At which biaxial strain in the (0001) plane does the Fermi velocity of MgCuO2 (P-6m2) reach 2.86 ×10⁵ m/s, within 0.02 ×10⁵ m/s? This is determined here through LDA calculations in SIESTA 5.4.2. Only the settings -1, 0, +1 and +2 % are accessible to the calculations.

At 0 %, the initial calculation yields 3.06 ×10⁵ m/s. Being too high, the result calls for a second run to establish the direction. At +1 %, the value is 2.95 ×10⁵ m/s. On a linear estimate from the last two runs, about +1.8 % is required. The run at +2 %, closest to this, gives 2.86 ×10⁵ m/s. This meets the target within the tolerance. The search concludes after three runs.

All runs are summarised in the following table in chronological order.

| strain (%) | mean Fermi velocity (×10⁵ m/s) |
|---|---|
| 0 | 3.06 |
| 1 | 2.95 |
| 2 | 2.86 |